Target: a transverse speed of sound of 1.448 km/s, with a tolerance of 0.050 km/s. Candidates: 12 crystals that contain silver. Each is calculated in turn with MACE-MPA-0 in MACE 0.3.16.

The table below lists the volume per atom for each candidate, taken from earlier calculations.

| candidate | structure | volume per atom (Å³) |
|---|---|---|
| LiAgB2Se4 | I-4 | 18.84 |
| AgRh3 | P4/mmm | 15.04 |
| LiTa2AgO6 | R-3 | 11.80 |
| Al2CuAg | Pmm2 | 15.09 |
| AlInAg2Te4 | P222_1 | 33.37 |
| Cu2AgSn | Pmm2 | 16.18 |
| In3Ni2Ag | Cmmm | 19.42 |
| AgHg4Pd4 | I4/mmm | 18.40 |
| NiCuAgSn | Pmn2_1 | 15.39 |
| In2CuAg | Pmm2 | 20.27 |
| Mg2Ag5 | C2/m | 18.18 |
| Cu2AgAuSn2 | I4mm | 18.85 |

We choose candidates with one rule in mind: in earlier results for crystals that contain silver, those with a larger volume per atom mostly had a lower transverse speed of sound.

First up is Al2CuAg, which gives 2.371 km/s. The value is above the target. A larger volume per atom is therefore sought, and In2CuAg (20.27 Å³) is calculated next, giving 1.005 km/s. Drawing a straight line through the two latest results gives a volume per atom of about 18.59 Å³. We take AgHg4Pd4, at 18.40 Å³ the closest of those left, and get 1.335 km/s. From the last two results, a linear estimate places the target at a volume per atom of about 17.76 Å³. Among the candidates left, Mg2Ag5 with 18.18 Å³ is nearest. It gives 1.788 km/s. The search ends here without a match. Going by the results so far and the rule that guided the search, the crystal we want should have a volume per atom between 18.18 Å³ and 18.40 Å³, but none of the untried candidates falls in that range. The closest result came from AgHg4Pd4, at 1.335 km/s.